Selection of crystals that contain titanium by formation energy

The aim is to identify, among 13 crystals that contain titanium, a crystal whose formation energy is -3.1606 eV/atom within 0.1000 eV/atom. Calculations with PBEsol in the unnamed code are performed on one candidate at a time.

For each candidate the mean nearest-neighbour distance is known from prior calculations, as set out below.

| candidate | structure | mean nearest-neighbour distance (Å) |
|---|---|---|
| Ti2CrN3 | C2/c | 2.06 |
| Zr2Hf2TiO10 | R-3m | 2.13 |
| TiGeO4 | Pmn2_1 | 1.90 |
| BaCaTi2O6 | Amm2 | 2.02 |
| Hf2Ti3NbN6 | Cm | 2.13 |
| TiTaCu2 | Heusler | 2.65 |
| TiNbAl5W | P4/mmm | 2.76 |
| TiWPC | R3m | 2.21 |
| Mg2HfTiO6 | R3 | 1.97 |
| TiAl2Rh | Pmc2_1 | 2.62 |
| TiMnCo4Sn2 | P4/mmm | 2.58 |
| SrHfTi2O6 | R32 | 2.01 |
| Ti2GaCu | P4/mmm | 2.68 |

For crystals that contain titanium, the mean nearest-neighbour distance and the formation energy have been found to rise together in most cases, which informs the selection of the next candidate. For SrHfTi2O6, the first candidate, the formation energy is found to be -3.0019 eV/atom. Since the value exceeds the target, the search turns to a crystal with a smaller mean nearest-neighbour distance, namely Mg2HfTiO6 (1.97 Å). The result is -3.1108 eV/atom. This crystal is therefore the one sought, and the search concludes.